For Al3Cu2 (P-3m1), we seek the biaxial strain in the (0001) plane at which the volume per atom comes to 14.58 Å³ within 0.05 Å³, using PET-MAD-S 1.6 calculations in UPET. Calculations are available only at -2, -1, 0, +1 and +2 %, so the answer must be chosen from these settings.

The search begins at -2 % with a value of 14.17 Å³. It is known that stretching a crystal usually gives it more volume. The present value is too low, so the search moves to 0 % and obtains 14.59 Å³. This meets the target of 14.58 Å³ within the tolerance, and no further runs are needed. By interpolation, a value of precisely 14.58 Å³ is expected near -0.05 %.